Here I try to find, out of 12 films with (100) faces, one whose minimum direct gap is 0.88 eV within 0.20 eV. Each candidate is calculated separately with r2SCAN in the unnamed code. From earlier calculations, I already have the mean nearest-neighbour distance for every candidate:

| candidate | crystal structure | film | mean nearest-neighbour distance (Å) |
|---|---|---|---|
| PbSbS2Br(100) | C2/m | 20.5 Å | 2.6748 |
| TeO2(100) | P2_12_12_1 | 10.7 Å | 1.8734 |
| Mg2ZnCd2S5(100) | Imm2 | 6.0 Å | 2.3949 |
| CsCSN(100) | Pnma | 4.1 Å | 1.7678 |
| SrTiO3(100) | I4/mcm | 8.2 Å | 1.9970 |
| Mg2Zn2HgSe5(100) | I-4m2 | 8.3 Å | 2.4669 |
| LaTaO4(100) | I-4m2 | 8.0 Å | 1.9936 |
| SiO2(100) | rutile | 6.4 Å | 1.7194 |
| In2AgAsSe2(100) | I-4m2 | 4.3 Å | 2.5462 |
| HfO2(100) | P4_2/nmc | 8.9 Å | 2.0501 |
| SrB2C2(100) | I4/mcm | 10.8 Å | 1.7420 |
| NbGaO4(100) | I-4m2 | 5.7 Å | 1.8831 |

My choice was guided by earlier results for films with (100) faces. In these, a larger mean nearest-neighbour distance mostly comes with a smaller minimum direct gap.

1. Mg2ZnCd2S5(100) comes first, and its minimum direct gap is 2.52 eV.
2. Since the value is above the target, I choose PbSbS2Br(100), whose mean nearest-neighbour distance is larger at 2.6748 Å. Its result is 0.91 eV.

So this crystal is the one I was looking for, found after two runs.